# Finding a chosen substitution energy among bismuth-doped crystals

Here the question is which of 12 bismuth-doped crystals gives a substitution energy of 1.427 eV. A deviation of 0.100 eV is allowed. The substitution energy is calculated candidate by candidate, using PET-OMAD-S in UPET. Each candidate's distance to the site's neighbours comes from an earlier calculation. The table gathers these values.

| candidate | crystal structure | defect | mean distance to neighbours (Å) |
|---|---|---|---|
| SnPb3Te4 | R3m | Bi-doped, cell of 32 atoms | 3.1917 |
| Si7Ge3Sn2 | P3m1 | Bi-doped, cell of 36 atoms | 2.6519 |
| ZnSnAs2 | P-4m2 | Bi-doped, cell of 32 atoms | 2.8201 |
| SiGe | Cm | Bi-doped, −1% biaxial strain in the (10-10) plane, cell of 54 atoms | 2.6346 |
| Cu2ZnSnSe4 | I-42m | Bi-doped, cell of 32 atoms | 2.6829 |
| MgSc2Se4 | I4_1/amd | Bi-doped, cell of 28 atoms | 2.7438 |
| Si5Ge3 | Pmm2 | Bi-doped, +1.5% biaxial strain in the (001) plane, cell of 32 atoms | 2.6569 |
| Ag | P6_3/mmc | Bi-doped, cell of 48 atoms | 2.9558 |
| NiCuAgSn | F-43m | Bi-doped, cell of 32 atoms | 2.7403 |
| TaNbC2 | P-6m2 | Bi-doped, cell of 32 atoms | 2.3319 |
| Si4GeC | P3m1 | Bi-doped, cell of 24 atoms | 2.3194 |
| WSiC2 | P6_3mc | Bi-doped, cell of 32 atoms | 2.2426 |

Earlier results for bismuth-doped crystals show a trend. Those with a larger distance to the site's neighbours mostly have a lower substitution energy. This guides the choice.

Bi-doped NiCuAgSn is calculated first. The result is 0.942 eV. That is too low. So the next crystal should have a smaller distance to the site's neighbours. The choice is Bi-doped Si7Ge3Sn2, with a distance to the site's neighbours of 2.6519 Å. It gives 0.912 eV. Bi-doped Si7Ge3Sn2 shows the limits of the guide. Its result is further from the target. The distance to the site's neighbours does not explain everything. The search goes on. Under target, so smaller distance to the site's neighbours next. Candidate Bi-doped SiGe, distance to the site's neighbours 2.6346 Å. Result: 1.447 eV. The search ends here. This crystal is the one sought.